For AlCu2Ag (R-3m), I look for the pressure that brings the mean nearest-neighbour distance to 2.466 Å, with a tolerance of 0.007 Å. Each run is a PET-MAD-S 1.6 calculation in UPET. The settings at which I am able to carry out runs are 0, 4, 8 and 16 GPa.

A run at 8 GPa comes first, and it yields 2.480 Å.

My result is too high at this point. Since pressure usually brings the atoms closer together, the next setting should be 16 GPa. It gives 2.445 Å. The search ends without a match. 8 GPa and 16 GPa are neighbouring settings whose results bracket 2.466 Å, yet both miss the tolerance. I report 8 GPa as the closest, at 2.480 Å, and a linear interpolation puts the target near 11.2 GPa.